## Biaxial strain in the (001) plane as a control parameter for the mean nearest-neighbour distance of Li5PS4Cl2 (Amm2)

The target is a mean nearest-neighbour distance of 2.212 Å for Li5PS4Cl2 (Amm2), within 0.001 Å. The corresponding biaxial strain in the (001) plane is located by a sequence of PBEsol calculations in Quantum ESPRESSO. Only the settings -1, -0.5, 0, +0.5 and +1 % are accessible to the calculations.

The search begins at 0 %, where the value is 2.218 Å. The current value is too high. It is known that stretching a crystal usually moves its atoms apart. The search therefore moves to −1 %, which yields 2.212 Å. Since this is within the tolerance, the search terminates here, having required two runs.